The target is a maximum atomic spin moment of 3.338 μB, within 0.100 μB, among 11 crystals that contain cadmium. Each candidate's maximum atomic spin moment is calculated in turn with PBEsol in GPAW 26.7.0.

For each candidate, the volume per atom is known from previous calculations:

| candidate | structure | volume per atom (Å³) |
|---|---|---|
| CdNi2Ru | Heusler | 13.22 |
| CrCdSe2 | R3m | 25.46 |
| MnCd2Te3 | Cm | 32.22 |
| CdCoSe2 | R3m | 22.79 |
| CrCdO2 | P2_1/m | 14.09 |
| CdCoO3 | cubic perovskite | 10.22 |
| Cd2Co | Fddd | 16.98 |
| Mn3Cd2Fe3 | P-6m2 | 12.95 |
| MnCdAu2Cl6 | R3 | 22.98 |
| Mn2Cd2Te3Se | Cm | 30.52 |
| Mn3Al5CdCu3 | P4mm | 13.27 |

Among crystals that contain cadmium, a larger volume per atom has mostly gone with a larger maximum atomic spin moment in earlier results. That guided the choice here.

I started with CdCoSe2. Its maximum atomic spin moment comes out as 1.582 μB. Below the target. MnCd2Te3 has a larger volume per atom, 32.22 Å³, and gives 4.016 μB. A straight line through the last two results puts the target at a volume per atom of about 29.59 Å³. Of those left, Mn2Cd2Te3Se comes nearest (30.52 Å³), and it gives 4.158 μB. Contrary to expectation from volume per atom, the result for Mn2Cd2Te3Se lies further from the target. The search continues with another candidate. Since the value is too high, the next choice is CrCdSe2, whose volume per atom is smaller at 25.46 Å³. The result is 3.355 μB. This is the crystal in question. The search is finished after four runs.